I want to find the strain along [11-20] under uniaxial stress at which InSe (P6_3/mmc) has a minimum direct gap of 0.210 eV, within 0.007 eV. For this I use LDA in FLEUR MaX-R8.1. Before these calculations, the structures had been relaxed with another method, namely r2SCAN+D3(BJ). I can only run the calculation at -1, -0.5, 0, +0.5 and +1 %, so I will restrict the search to these settings.

At -0.5 % I obtain 0.246 eV. That is too high, and a single run does not tell me which way to go, so I try +0.5 % next. This gives 0.180 eV. Drawing a straight line through the last two results, I expect the target near +0.05 %. I take the closest available setting, 0 %, and get 0.214 eV. That meets the target 0.210 eV within the tolerance, and I stop.

Here I summarise all of the runs above, keeping the order in which I made them.

| strain (%) | minimum direct gap (eV) |
|---|---|
| -0.5 | 0.246 |
| 0.5 | 0.180 |
| 0 | 0.214 |